### Looking through crystals that contain sulfur for a crystal of the right effective electron mass

Out of 12 crystals that contain sulfur, which one has an effective electron mass of 0.585 mₑ, to within 0.010 mₑ? I calculated the candidates one by one with optB88-vdW in CP2K. For the structures themselves, a relaxation with r2SCAN+D3(BJ) was done first, and these calculations start from it. From earlier calculations, the band gap of each candidate is already known:

| candidate | band gap (eV) |
|---|---|
| VReMo2S8 (Imm2) | 0.555 |
| HfSn2SeS5 (P3m1) | 0.726 |
| W3Se2S4 (Cm) | 0.989 |
| Zr2HfS6 (P-3m1) | 0.904 |
| W3MoTe2S6 (Pm) | 0.661 |
| Sb2S2O (C2/m) | 1.183 |
| WMo3Se2S6 (Imm2) | 0.693 |
| HfSnS4 (P-3m1) | 1.079 |
| ZrHfSn2S8 (Pm) | 0.970 |
| HfS2 (CdI2 type) | 1.120 |
| W2TeSe2S (Cm) | 0.831 |
| Zr2PtSnS8 (C2/m) | 0.696 |

Earlier results for crystals that contain sulfur suggest that a larger band gap usually goes with a smaller effective electron mass, and we use that to guide the choice. Starting with WMo3Se2S6, the calculated effective electron mass is 0.644 mₑ. Since the result is too high, I moved to a crystal with a larger band gap, namely W2TeSe2S (0.831 eV), which gives 0.516 mₑ. A straight line through the last two results puts the target at a band gap of about 0.757 eV. Of the remaining candidates, HfSn2SeS5 is closest, at 0.726 eV, and it gives 0.492 mₑ. The result for HfSn2SeS5 moved away from the target, against the rule of thumb, so the band gap is not the only thing that matters here. Since the result is too low, I moved to a crystal with a smaller band gap, namely Zr2PtSnS8 (0.696 eV), which gives 0.592 mₑ. So this is the one, and the search ends after four runs.